This section seeks the biaxial strain in the (0001) plane that brings the density of HfNi6Si3Ge3 (P-6m2) to 8.569 g/cm³, within 0.010 g/cm³. The calculations are done with PBEsol in VASP 6.6.1. Within this work, runs are possible at -2.25, -1.5, -0.75 and 0 % and at no other settings.

Starting at 0 %, the calculation gives 8.482 g/cm³. It is known that stretching a crystal usually lowers its density. With the present value too low, the next run therefore uses -1.5 %, which yields 8.667 g/cm³. Linear estimation from the last two runs gives about -0.71 %. Of the available settings, -0.75 % lies nearest, and it yields 8.575 g/cm³. The tolerance is satisfied at this point, which concludes the search.